Searching crystals of space group Pmm2 for a chosen density

Which of 13 crystals of space group Pmm2 has a density of 7.8 g/cm³, within 0.2 g/cm³? The density is calculated with PBE+D3(BJ) in VASP, one candidate at a time.

For each candidate, the mean atomic mass is already available:

| candidate | mean atomic mass (u) |
|---|---|
| Ta2ReWS8 | 82.37 |
| WMo3Se8 | 91.95 |
| CdGeBr2O2 | 62.81 |
| AlB7As8 | 43.88 |
| NbReSn2S8 | 64.42 |
| AlB7N8 | 13.42 |
| GaIn5Bi5As | 146.97 |
| AlB3P4 | 22.91 |
| ZrTaW2Se8 | 105.97 |
| Al2B2AsPN2 | 26.19 |
| AlB7P8 | 21.90 |
| VCuPCl | 45.23 |
| MgGeI2O2 | 63.79 |

Previous results for crystals of space group Pmm2 suggest a link: a higher mean atomic mass mostly comes with a higher density. The choice of candidates follows this.

First comes Al2B2AsPN2, with a density of 3.0 g/cm³.

The result is below the target. A crystal with a higher mean atomic mass is next, ZrTaW2Se8 at 105.97 u, and it gives 8.3 g/cm³.

By a linear estimate from the last two results, the target lies near a mean atomic mass of 98.44 u. The closest candidate left is WMo3Se8 (91.95 u). It gives 7.7 g/cm³.

That settles it: this is the crystal that was looked for.